Matching a wanted mean nearest-neighbour distance within crystals that contain sodium

There are 9 crystals that contain sodium to choose from. We want a mean nearest-neighbour distance of 2.996 Å, with a tolerance of 0.040 Å. MACE 0.3.16 computes one candidate at a time with MACE-MPA-0. The table below lists the known mean atomic mass of each candidate.

| candidate | structure | mean atomic mass (u) |
|---|---|---|
| KNaTeO3 | P3 | 40 |
| NaGaSiGeO6 | C2 | 29 |
| Na4SnO3 | Cc | 32 |
| Na4PbO3 | Cc | 43 |
| NaNb2AgO6 | R3 | 41 |
| Na3Sb | P6_3/mmc | 48 |
| K2NaCrF6 | Fm-3m | 27 |
| K3NaTe2O6 | P-3 | 41 |
| Na2TaAsO6 | R-3 | 40 |

The choice rests on earlier results for crystals that contain sodium. There, a higher mean atomic mass mostly comes with a larger mean nearest-neighbour distance.

1. First candidate: K3NaTe2O6, with a mean nearest-neighbour distance of 2.176 Å.
2. The result lies below the target. So we move to a higher mean atomic mass. Na3Sb, with 48 u, gives 3.121 Å.
3. A linear estimate asks for a mean atomic mass of about 47 u. Of the remaining crystals, Na4PbO3 is nearest, with 43 u. This gives 2.245 Å.

Final step: no candidate qualifies. The results so far call for a mean atomic mass between 43 u and 48 u. The search rule points to the same range. None of the candidates not yet tried lies there. Of all three runs, the closest result was 3.121 Å, for Na3Sb.